Finding the pressure that gives Si5Ge2Sn (P3m1) a desired volume per atom

Calculations with LDA in CP2K are used to determine the pressure at which Si5Ge2Sn (P3m1) reaches a volume per atom of 20.2 Å³, allowing a deviation of 0.1 Å³. Calculations are available only at 0, 2, 4 and 6 GPa, so the answer can be given only in terms of these settings.

The search begins at 0 GPa, where the calculation yields 21.5 Å³. It is established that pressure lowers the volume per atom. As the value found up to this point is too high, the search continued at 2 GPa, where the calculation gave 21.0 Å³.

A linear estimate from the two latest runs gives about 5.2 GPa for the target, and the nearest available setting, 6 GPa, produces 20.2 Å³. Since this agrees with the target of 20.2 Å³ within the tolerance, no further runs are needed.